**Screening crystals of space group R3m by minimum optical phonon frequency**

The task: among 11 crystals of space group R3m, find one with a minimum optical phonon frequency of 59.8 cm⁻¹, within 4.0 cm⁻¹. Each candidate is calculated in turn with PET-OMAD-S in UPET.

From earlier calculations, we already have the bulk modulus for each candidate:

| candidate | bulk modulus (GPa) |
|---|---|
| Mg2Cd6Se5S3 | 71 |
| Al8AsP7 | 81 |
| Li2CdGe2Sn | 44 |
| Ga3InSb3P | 52 |
| HfTiN2 | 195 |
| Mg5Te3Se2 | 38 |
| AlGa3InSb5 | 47 |
| Lu2Pt2BiSb | 100 |
| YSc2InN4 | 184 |
| HfNbSiC | 168 |
| B5Sb4As | 103 |

Among crystals of space group R3m, a higher bulk modulus mostly goes with a higher minimum optical phonon frequency. Earlier results show this. We use it to pick the next candidate.

First up: YSc2InN4, with a minimum optical phonon frequency of 102.3 cm⁻¹.

The value is above the target. Next is B5Sb4As, with a lower bulk modulus of 103 GPa. It gives 59.5 cm⁻¹.

This is within the tolerance. It is the crystal we were looking for.